Here's the question. At what biaxial strain in the (0001) plane does the minimum direct gap of Al2InN3 (P-3m1) reach 3.663 eV, within 0.010 eV? We answer it with mBJ calculations in VASP 6.6.1. We didn't relax the structures in this step. They'd been relaxed with PBE before. We can't pick any setting we like. We can run at -2, -1, 0, +1 and +2 %, and only there.

Let's begin at -2 %. We get 3.704 eV. The first run used the extreme setting. Its value came out too high. That leaves one direction. We try 0 % and get 3.563 eV. Draw a straight line through the last two runs. It hits the target at about -1.4 %. The nearest setting we can use is -1 %. There we get 3.668 eV. So the answer is -1 %, with 3.668 eV. We needed three runs to get there.